Selecting from sheets that contain indium by band gap

The target is a band gap of 0.94 eV, within 0.08 eV, among 12 sheets that contain indium. Each candidate is calculated separately with LDA in CP2K. For each candidate, the mean nearest-neighbour distance is known from earlier calculations:

| candidate | form | mean nearest-neighbour distance (Å) |
|---|---|---|
| In6Se5S | single layer | 2.58 |
| AlGa2In3Se3S3 | single layer | 2.46 |
| GaIn2S3 | single layer | 2.37 |
| InSb | single layer | 2.94 |
| In12TeSe10S | single layer | 2.61 |
| In2TeSeS | single layer | 2.69 |
| GaIn5S6 | single layer | 2.44 |
| In4TeSeS2 | single layer | 2.56 |
| Sc2In2Te2SeS3 | single layer | 2.60 |
| InGeBiTe4 | single layer | 2.94 |
| InBiPBr | single layer | 2.79 |
| ScInTeSe2 | single layer | 2.72 |

Among sheets that contain indium, a larger mean nearest-neighbour distance mostly goes with lower values of band gap, according to earlier results. The search uses this.

For AlGa2In3Se3S3, the first candidate, the band gap is 2.07 eV. This is above the target. A candidate with a larger mean nearest-neighbour distance should help, and In2TeSeS has one, at 2.69 Å. Its result is 0.00 eV. The last two results, joined by a straight line, suggest a mean nearest-neighbour distance of about 2.59 Å. Among the rest, In6Se5S (2.58 Å) is nearest. It gives 1.69 eV. A straight line through the last two results puts the target at a mean nearest-neighbour distance of about 2.63 Å. Of the crystals left, In12TeSe10S comes nearest (2.61 Å), and it gives 1.65 eV. For a target of 0.94 eV, the search rule and the results so far narrow the mean nearest-neighbour distance to between 2.61 Å and 2.69 Å. No untried candidate lies in this interval, so the search stops here. The closest result remains 1.65 eV, for In12TeSe10S.